## Searching among crystals of three elements for a given Sommerfeld coefficient

This section searches 12 crystals of three elements for a crystal with a Sommerfeld coefficient of 1.86 mJ/(K²·mol of atoms), to within 0.10 mJ/(K²·mol of atoms). Each candidate in turn is calculated in w2dynamics 1.1.5 on the bands of Quantum ESPRESSO 7.5 with PBEsol+DMFT. The crystal structures had been relaxed beforehand with r2SCAN+D3(BJ). The DMFT results are for the paramagnetic state at 600 K.

For every candidate the quasiparticle mass enhancement is already known from earlier calculations. The table below collects these values.

```
candidate  structure  mass enhancement
TiWS4             Cm             1.042
VP2S6             R3             2.146
Hf2NbTe6       P-31m             1.177
NbSnS4          P2/m             1.142
NbBSe           R-3m             1.055
Nb2WS6         P-6m2             1.145
HfNb2Te6       P-31m             1.155
TaNbS4          C2/m             1.092
TaNbS4         P-6m2             1.096
VSn3Se8        P-3m1             1.986
VSnSe4          P2/m             1.769
ZrTiTe4         P2/m             1.097
```

In the search that follows, one guide is the trend seen earlier for crystals of three elements: where the quasiparticle mass enhancement is larger, the Sommerfeld coefficient is mostly larger as well.

For ZrTiTe4, the first candidate, the calculation gives 0.89 mJ/(K²·mol of atoms). With the last value too low, Hf2NbTe6 is taken next, as its quasiparticle mass enhancement (1.177) is larger. The calculation yields 1.80 mJ/(K²·mol of atoms). That matches the target of 1.86 mJ/(K²·mol of atoms) within the tolerance, so this is the crystal that was looked for.